The task is to find the pressure at which NiCu4AgSn2 (R3m) has a lattice parameter c of 21.200 Å, within 0.020 Å, using WC in SIESTA. The choice is limited to 0, 2, 4 and 8 GPa, since runs are possible only there.

The first result, at 0 GPa, is 21.310 Å. 2 GPa comes next and gives 21.205 Å. It was chosen because the value so far is too high and pressure usually shortens the lattice parameters. That lies close enough to the target of 21.200 Å, and the search stops here.